Which of 14 crystals that contain nitrogen has a band gap of 0.9 eV, within 0.2 eV? We answer this by calculating one candidate at a time with rSCAN in GPAW. The crystal structures had been relaxed with PBEsol before these calculations. The following table gives the known mean atomic mass of the candidates.

| candidate | mean atomic mass (u) |
|---|---|
| AlInSbN (P3m1) | 69.39 |
| NaLiSi4N6 (Cm) | 18.86 |
| YAlN2 (P3m1) | 35.98 |
| AlGaInN3 (P3m1) | 42.26 |
| Co3InN (Pm-3m) | 61.13 |
| MgSiN2 (R3m) | 20.10 |
| YScN2 (P3m1) | 40.47 |
| Nb2CrN3 (P-6m2) | 46.64 |
| AlBiN2 (P4/mmm) | 65.99 |
| YScInN3 (P3m1) | 48.45 |
| AlGaSbN (P3m1) | 58.12 |
| YSc4GaN6 (P4mm) | 35.21 |
| Ga4AsPN2 (Amm2) | 51.60 |
| AlBN2 (P3m1) | 16.45 |

The choice is guided by earlier results for crystals that contain nitrogen. In those, crystals with a higher mean atomic mass mostly show a smaller band gap.

We begin with Ga4AsPN2. Result: 0.0 eV. We are below the target and go to a lower mean atomic mass: the calculation for AlGaInN3, with a mean atomic mass of 42.26 u, yields 1.2 eV. From a linear estimate through the two most recent results, the target should lie at a mean atomic mass of about 44.59 u. The next candidate is Nb2CrN3, with 46.64 u, and it gives 0.0 eV. The search ends here without a match. The results so far and the rule that guided the search indicate that the wanted crystal should have a mean atomic mass between 42.26 u and 46.64 u, but none of the untried candidates falls in that range. The closest result came from AlGaInN3, with 1.2 eV. In all, three runs were made.